The target is a mean nearest-neighbour distance of 1.698 Å with a tolerance of 0.020 Å, among 9 crystals that contain oxygen. Calculations use WC in ABINIT 10.8.3, one candidate at a time.

Known values of mean atomic mass for all candidates:

```
candidate                  mean atomic mass (u)
Sr2ZrTiO6 (Fm-3m)                          41.0
KSrCO3F (P-6m2)                            29.4
SnO2 (Fd-3m)                               50.2
BaSrZrTiO6 (F-43m)                         46.0
BaTiO3 (R3m)                               46.6
TiSnO3 (P4mm)                              42.9
SiGeO4 (Cmmm)                              27.5
TiSnO3 (cubic perovskite)                  42.9
TiSiO4 (F-43m)                             23.3
```

Earlier calculations on crystals that contain oxygen show mean atomic masses and mean nearest-neighbour distances rising mostly together: a higher mean atomic mass tends to come with a larger mean nearest-neighbour distance. The search relies on this.

The first candidate is TiSiO4, with a mean nearest-neighbour distance of 1.652 Å. The last result is below the target, so KSrCO3F follows, whose mean atomic mass of 29.4 u is higher. It yields 1.825 Å. The last two results, joined by a straight line, point to a mean atomic mass of roughly 24.9 u. Among those left, SiGeO4 is closest at 27.5 u, and its result is 1.807 Å. No untried candidate has a mean atomic mass between 23.3 u and 27.5 u, which is where the results and the search rule place the wanted crystal. The search therefore stops here. Of all results, the one for TiSiO4 came closest, with 1.652 Å.